Among 14 crystals of space group P6_3/mmc, one is sought whose band gap is 4.87 eV, within 0.20 eV. Each candidate is calculated in turn, using HSEsol in VASP. The geometry of each crystal was relaxed beforehand, using PBEsol.

The mean atomic mass is already known for all candidates. It is given in the table below.

```
candidate,mean atomic mass (u)
NbP,61.9
BaSrMn2O6,43.1
Li2MgPb,61.3
NaBeAs,35.6
TiO2,26.6
LiAuTe,110.5
BaAuSb,152.0
AlAgO2,41.7
Ge,72.6
Si,28.1
YAgO2,57.2
Na3Bi,69.5
LiAuS,78.7
GeO2,34.9
```

Earlier work on crystals of space group P6_3/mmc gives a rule. A higher mean atomic mass mostly means a smaller band gap. The search follows this rule. The search starts with LiAuTe. It gives 0.25 eV. The result is too low. The next candidate is TiO2, with a lower mean atomic mass of 26.6 u. It gives 4.84 eV. So this crystal meets the target of 4.87 eV. The search stops.